The question is at which pressure the lattice parameter c of Ta2C (CdI2 type) reaches 4.8678 Å, within 0.0020 Å. I answered it with LDA calculations in ABINIT. The runs are limited to 0, 3, 6 and 9 GPa.

Starting at 0 GPa, I got 4.8828 Å. The current value is too high. The relevant fact here is that pressure usually shortens the lattice parameters. Following it, the next setting is 3 GPa. That run gives 4.8664 Å. That result meets the target within the tolerance. No further runs are needed.